From 9 crystals of space group Imm2, a crystal with an effective electron mass of 2.1 mₑ, within 0.1 mₑ, is to be found. Candidates are calculated singly with SCAN in VASP 6.6.1. The crystal structures were relaxed with r2SCAN before these calculations. Earlier calculations give the following values of minimum direct gap for the candidates.

\begin{tabular}{lr}
\hline
candidate & minimum direct gap (eV) \\
\hline
Mg5TeSeS3 & 2.592 \\
MgZnHgTe3 & 0.835 \\
Cd5TeSeS3 & 0.817 \\
Mg2SiH2O5 & 5.252 \\
AlIn2As2P & 0.893 \\
Zn5TeSeS3 & 1.576 \\
LaSc3S6 & 1.393 \\
LaSc3O6 & 4.136 \\
LaSc3Se6 & 1.007 \\
\hline
\end{tabular}

In choosing among the candidates, use is made of the observation that, for crystals of space group Imm2, a larger minimum direct gap mostly goes with a larger effective electron mass.

The search starts with LaSc3Se6, for which 0.7 mₑ is obtained.

This is too low, so a crystal with a larger minimum direct gap is taken next: LaSc3O6, with 4.136 eV. It gives 2.1 mₑ.

The search ends with LaSc3O6, whose value of 2.1 mₑ meets the target of 2.1 mₑ after two runs.